# Which of the crystals of space group I4mm has the wanted product of resistivity and mean free path

Which of 11 crystals of space group I4mm has a product of resistivity and mean free path of 15.4 ×10⁻¹⁶ Ω m², within 0.4 ×10⁻¹⁶ Ω m²? Candidates are calculated one at a time with PBEsol in GPAW. From earlier runs, the volume per atom of each candidate is as follows.

```
candidate	volume per atom (Å³)
LaIrGe3	19.584
AlNiCu	11.764
SrRhGe3	19.813
SrNiGe3	18.643
SrPdGe3	20.275
BaAl2AuGe	21.966
AlCoCu	11.600
NaRhGe3	19.088
CdRhGe3	18.194
MgRhGe3	18.071
SrIrGe3	19.945
```

Earlier results for crystals of space group I4mm show that those with a larger volume per atom mostly have a larger product of resistivity and mean free path. This guides the choice among the candidates.

Starting with AlCoCu, the result is 12.0 ×10⁻¹⁶ Ω m².

Since this falls short, a candidate with a larger volume per atom is chosen: MgRhGe3 (18.071 Å³), which returns 13.7 ×10⁻¹⁶ Ω m².

With the value too low, NaRhGe3 comes next for its larger volume per atom of 19.088 Å³, and it gives 11.2 ×10⁻¹⁶ Ω m².

Moving on, since the result for NaRhGe3 went away from the target and does not fit the tendency. The volume per atom does not settle everything. With the value too low, BaAl2AuGe comes next for its larger volume per atom of 21.966 Å³, and it gives 23.0 ×10⁻¹⁶ Ω m².

The linear estimate from the last two results is a volume per atom of about 20.112 Å³. Of the crystals left, SrPdGe3, at 20.275 Å³, is nearest, and it gives 15.4 ×10⁻¹⁶ Ω m².

That matches the target within tolerance, and the search ends with this crystal.